Tuning the volume per atom of Co5CuAg6 (P3m1) by biaxial strain in the (10-10) plane

The question was at which biaxial strain in the (10-10) plane the volume per atom of Co5CuAg6 (P3m1) reached 13.917 Å³, within 0.020 Å³. I answered it with calculations using EAM in LAMMPS. Only the settings -3.6, -2.4, -1.2 and 0 % were available for runs, so I could not check anything in between.

My first run was at 0 %. It gave 14.373 Å³.

Since stretching a crystal usually gives it more volume and the current value was too high, the next run went to -2.4 %. That run gave 14.054 Å³.

A linear estimate from the previous two points gave about -3.4 %. I ran the nearest available setting, -3.6 %, which gave 13.913 Å³.

Since that was close enough to 13.917 Å³, no further runs were needed.